### Screening crystals of space group P3m1 that contain carbon for a target minimum direct gap

The minimum direct gap of 15 crystals of space group P3m1 that contain carbon is calculated one by one with LDA (VASP) until one reaches 0.69 eV within 0.09 eV.

From earlier calculations, mean nearest-neighbour distance is already available for each candidate:

```
candidate  mean nearest-neighbour distance (Å)
Si7SnC8                                  1.887
HfSiC2                                   1.935
Si7GeC8                                  1.883
Al2CS                                    2.022
TiSiC2                                   1.903
Si5GeC6                                  1.885
TiSi3C4                                  1.892
Si5SnC6                                  1.890
ZrSi5C6                                  1.902
SiSnC2                                   1.963
BaGeCO                                   2.060
TiGe3C4                                  1.967
TiSi2C3                                  1.901
Ga2CS                                    2.046
HfC                                      2.131
```

Among crystals of space group P3m1 that contain carbon, those with a larger mean nearest-neighbour distance have mostly had a smaller minimum direct gap in earlier results, so the search uses mean nearest-neighbour distance as a guide.

TiSi2C3 first. Result 1.12 eV. Above target. The next candidate, HfSiC2, has a larger mean nearest-neighbour distance of 1.935 Å and returns 1.25 eV. Against the heuristic: HfSiC2 is further from the target. Mean nearest-neighbour distance is not all that counts. Continuing. With the result too high, TiGe3C4 came next because of its larger mean nearest-neighbour distance (1.967 Å). It gave 1.43 eV. TiGe3C4 moved the result away from the target, against the rule of thumb. Mean nearest-neighbour distance does not decide alone. Search continues. We need a lower result, which points to a larger mean nearest-neighbour distance. Ga2CS, with 2.046 Å, gives 1.41 eV. Above target. The next candidate, HfC, has a larger mean nearest-neighbour distance of 2.131 Å and returns 0.64 eV. Accepted as the crystal looked for. Total: five runs.